For CaZn2Sb2 (P-3m1) I wanted the pressure at which the mean nearest-neighbour distance reaches 2.754 Å, within 0.001 Å. I searched for it with PBEsol calculations in VASP. Runs can be done at 0, 0.5, 1, 1.5 and 2 GPa and at no other setting.

I began with a run at 0.5 GPa and got 2.768 Å.

At this point the result was too high. It is known that pressure usually brings the atoms closer together, and that told me which side to search on. The next setting was 1.5 GPa, with a result of 2.754 Å. Since this lies within the tolerance, no further runs were needed. The search took two runs in total.